The goal is a crystal with a formation energy of -2.845 eV/atom, within 0.090 eV/atom, from among 8 crystals that contain sodium. Each candidate is computed separately using SevenNet-l3i5 in SevenNet. The table lists the volume per atom of each candidate, taken from earlier calculations.

| candidate | volume per atom (Å³) |
|---|---|
| NaCdO2 (R-3m) | 13.40 |
| Na4SrCS (P-6m2) | 23.23 |
| Na4I2O (I4/mmm) | 25.50 |
| NaNbBi2O6 (P4mm) | 15.24 |
| Na3N (P6/mmm) | 20.66 |
| BaNaLaTeO6 (F-43m) | 14.16 |
| NaInSnO4 (Pmc2_1) | 13.14 |
| Na3Li2F5 (R-3m) | 11.14 |

In earlier results for crystals that contain sodium, the volume per atom and the formation energy mostly rise together: a larger volume per atom comes with a higher formation energy. The search uses this. The first candidate is NaNbBi2O6. Its formation energy comes out as -1.680 eV/atom. To bring the value down, a candidate with a smaller volume per atom is taken: Na3Li2F5, at 11.14 Å³. The result is -2.809 eV/atom. The target was -2.845 eV/atom. This crystal meets it within the tolerance, so the search stops here.